The aim was to find the biaxial strain in the (0001) plane for which the volume per atom of TiMoTe2S2 (P-6m2) equals 22.322 Å³ to within 0.030 Å³. To this end, rev-vdW-DF2 calculations were run with VASP. Only the settings 0, +0.75, +1.5 and +2.25 % can be used for the runs.

Initially, +0.75 % was used, and 21.846 Å³ was obtained. So far the result is too low. It is known that stretching a crystal usually gives it more volume. Accordingly, +1.5 % is chosen as the next setting, and 22.068 Å³ is obtained. A linear estimate from the two most recent runs gives about +2.36 %. Since +2.25 % is the nearest available setting, it was used. The result was 22.305 Å³. The target of 22.322 Å³ is thus met within the tolerance, and the search is ended after three runs.